The task is to find the share of Se replaced by S at which GeSe (single layer) has an electron affinity of 2.981 eV. A deviation of 0.010 eV is allowed. Each run is a calculation with HSE06, done in VASP 6.6.1. All structures were first relaxed. This was done with LDA. Calculations are available only at 0, 25, 50, 75 and 100 %.

The first setting is 75 %. The value there is 2.933 eV. The value is below the target. We do not yet know the direction. A second run at 100 % gives 2.889 eV. A linear estimate from the last two runs gives about 48 %. The nearest available setting is 50 %. There we get 2.978 eV. With 2.978 eV, the run at 50 % meets the target. The search is over after three runs.